# Search for the biaxial strain in the (10-10) plane that gives BN (wurtzite) a target density

At which biaxial strain in the (10-10) plane does BN (wurtzite) have a density of 3.52 g/cm³? A deviation of up to 0.01 g/cm³ is accepted. The search uses PBE calculations run in the unnamed code. Only the settings -1, 0, +1 and +2 % are available for runs.

Run 1: 0 %. Result: 3.45 g/cm³. The last result was too low. It follows from physics that stretching a crystal usually lowers its density. The search accordingly proceeds to -1 %. The run gives 3.52 g/cm³. The condition is fulfilled. No further runs are needed.